For ZrHfTi2Si4 (Pm), the task is to find the biaxial strain in the (001) plane at which the in-plane stress comes to −1.372 GPa, give or take 0.300 GPa. The runs were done with PBE in VASP. One thing to be aware of is that the setting cannot be varied freely. Runs are possible at -1, -0.5, +0.5 and +1 % and at no other values.

A first run at −1 % gives −2.740 GPa. The current result is too low, and more stretching needs more tensile stress. Putting those two together, the next setting to try was −0.5 %. It gave −1.355 GPa. That is close enough to −1.372 GPa, so no further runs were needed. Exactly −1.372 GPa would lie at about −0.506 %, judging by interpolation between the runs.